# Finding the thickness of a film with (10-10) faces that gives AlN (wurtzite) a chosen electron affinity

For AlN (wurtzite) I look for the thickness of a film with (10-10) faces at which the electron affinity comes to 2.75 eV, within 0.01 eV, using PBE+D3 calculations in SIESTA 5.4.2. The geometries used here come from an earlier relaxation with PBEsol, which is a different method. Runs are possible at 8.1, 10.8, 13.5 and 16.2 Å, and at no other settings.

I begin at 13.5 Å, which gives 2.79 eV.

The value is too high. With only one run I cannot yet tell in which direction to move, so I make a second run at 8.1 Å, which gives 2.95 eV.

The direction was wrong, so I turn round and go to 16.2 Å. This gives 2.75 eV.

That meets the target 2.75 eV within the tolerance, and I stop.

The next table gathers the runs described so far, listed in the order I ran them.

```
thickness (Å),electron affinity (eV)
13.5,2.79
8.1,2.95
16.2,2.75
```